## Finding the biaxial strain in the (001) plane that gives Si4GeSn5 (Imm2) a target density

The density of Si4GeSn5 (Imm2) should come to 4.75 g/cm³, within 0.01 g/cm³. Runs with PET-OMat-S in UPET search for the biaxial strain in the (001) plane that gives it. Settings are limited to -3, -2, -1 and 0 %.

First run at 0 %: 4.58 g/cm³. The current result is too low. This points to −1 %, because stretching a crystal usually lowers its density, and the run at −1 % gives 4.64 g/cm³. From the last two runs, a straight line points to about −2.8 %. Running at the nearest setting, −3 %, gives 4.75 g/cm³. This is within tolerance of the target, so the search ends.